Among 12 crystals that contain arsenic, one with a minimum direct gap of 0.6 eV (tolerance 0.1 eV) is sought. Candidates are calculated one by one using rSCAN in VASP 6.6.1. Prior to these calculations, all structures had been relaxed with PBEsol. For guidance, the mean atomic mass of each candidate is known and tabulated here.

| candidate | structure | mean atomic mass (u) |
|---|---|---|
| Al2BAs3 | P3m1 | 48 |
| Ga3Sb2As | I-4m2 | 88 |
| AlGa2AsP2 | Cm | 51 |
| AlAs | wurtzite | 51 |
| Al2GaAsP2 | P3m1 | 43 |
| Al5As2P3 | Imm2 | 38 |
| PtAs2 | Pa-3 | 115 |
| Ga2AsP | Cm | 61 |
| AlIn3As4 | Cm | 84 |
| FeAsS | P2_1/c | 54 |
| Al5InAs3P3 | P1 | 47 |
| Al3SbAs2 | Imm2 | 59 |

For crystals that contain arsenic, earlier results link a higher mean atomic mass to a mostly smaller minimum direct gap. The next candidate is chosen on that basis.

1. Run 1: Al5As2P3, 1.8 eV.
2. This is too high, so a crystal with a higher mean atomic mass is next: Ga3Sb2As, with 88 u. It gives 0.3 eV.
3. Linear estimate from the last two points: mean atomic mass about 78 u. The closest remaining candidate is AlIn3As4, at 84 u, which yields 0.6 eV.

This crystal meets the target, and no further candidates need to be checked.